## Finding the isotropic strain at which CaO (rock salt) attains a chosen width of the top valence band

I sought the isotropic strain at which the width of the top valence band of CaO (rock salt) reaches 1.23 eV within 0.01 eV, using PBE calculations in the unnamed plane-wave code. Calculations can be carried out only at the following settings: -2.5, -2, -1, -0.5, 0, +0.5, +1 and +2.5 %.

I started the search at 0 %, which gave 1.16 eV.

With the result below the target and no direction yet known, I tried +1 % next, which gave 1.11 eV.

A linear estimate from the last two runs places the target near -1.40 %. I therefore ran at -1 %, the closest setting available, and obtained 1.22 eV.

With 1.22 eV at -1 %, the target of 1.23 eV is met after three runs in total.